Among 10 crystals that contain gallium, the task is to find one with a Young's modulus of 99.3 GPa, within 10.0 GPa. Candidates were run with PET-MAD-S 1.6 in UPET 0.3.1, one by one. Earlier calculations give the following values of mean nearest-neighbour distance for the candidates.

| candidate | mean nearest-neighbour distance (Å) |
|---|---|
| Al2Ga4SbAs5 (Pm) | 2.4686 |
| GaInS3 (R3c) | 2.4036 |
| AlGaInP3 (Cm) | 2.3903 |
| GaIn3Sb3As (Amm2) | 2.6544 |
| Al2GaAsN2 (I-4m2) | 2.0243 |
| NaLi3Ga4S8 (P-4) | 2.3415 |
| AlGa2InSb4 (Cm) | 2.6831 |
| Sc3GaIn2N6 (P2/m) | 2.2310 |
| GaInTeS2 (Cc) | 2.4001 |
| Sc3AlGa2N6 (C2/m) | 2.0629 |

Within crystals that contain gallium, the mean nearest-neighbour distance and the Young's modulus have mostly moved in opposite directions in earlier results: a larger mean nearest-neighbour distance, a lower Young's modulus. That helps decide where to look.

The first candidate is GaIn3Sb3As, whose Young's modulus comes out at 58.4 GPa. Since the value is too low, the next candidate should have a smaller mean nearest-neighbour distance. That is Al2Ga4SbAs5, at 2.4686 Å, and it yields 93.1 GPa. The search is finished: this is the crystal that was sought, found after two runs.